Screening crystals of space group Imm2 that contain phosphorus by band gap

We search 10 crystals of space group Imm2 that contain phosphorus for a band gap of 0.775 eV, with a tolerance of 0.050 eV, calculating one candidate at a time with PBE in GPAW. Before these calculations, all structures were relaxed using PBEsol. The mean atomic mass needs no calculation, as it is known for all candidates. It is shown in the table below.

| candidate | mean atomic mass (u) |
|---|---|
| AlGa2AsP2 | 51 |
| GaIn4P5 | 68 |
| In3Sb2P | 103 |
| In3BiAsP | 110 |
| AlGaTlP3 | 66 |
| Al3BiAsP | 66 |
| Al2InAsP2 | 51 |
| ZrHfGa2P4F2 | 57 |
| Ga3SbP2 | 65 |
| Ga3BiAsP | 87 |

For crystals of space group Imm2 that contain phosphorus, previous calculations suggest that as the mean atomic mass rises, the band gap tends to fall. We choose the next candidate on that basis.

For In3Sb2P, the first candidate, the calculated band gap is 0.000 eV. This is too low, so the next candidate should have a lower mean atomic mass: GaIn4P5, with 68 u. It gives 0.783 eV. As this falls within the tolerance, the search ends with this crystal, after two runs in total.